At which share of As replaced by Sb does the band gap of Ga4As3P (P-43m) reach 0.59 eV, within 0.06 eV? Calculations with HSE06 in VASP 6.6.1 answer this. Relaxation of the structures was done earlier, with r2SCAN. The choice of setting is limited to 0, 33.3, 66.7 and 100 %.

We begin at 33.3 % and get 0.89 eV. The result is too high. To find which way to go, the next run is at 66.7 %. It gives 0.76 eV.

Right direction, not far enough. We continue to 100 % and get 0.59 eV. The value lies within the tolerance, so we stop.